Finding the biaxial strain in the (100) plane that gives BaTiO3 (P4mm) a target minimum direct gap

We want the minimum direct gap of BaTiO3 (P4mm) to come to 2.27 eV, give or take 0.01 eV, and we look for the biaxial strain in the (100) plane that does this. Each run is a PBEsol calculation in Quantum ESPRESSO. Only -3, -1.5, 0, +1.5 and +3 % can be chosen as settings for a run.

Our first calculation is at 0 %. It gives 2.23 eV. Too low. With only one point we do not yet know which way to move, so we run at +1.5 % and get 2.29 eV. The settings 0 % and +1.5 % are neighbours, and 2.27 eV lies between their results. Since neither is close enough, we report +1.5 % as the nearest, with 2.29 eV. A straight line between the two results would give 2.27 eV at about +1.0 %.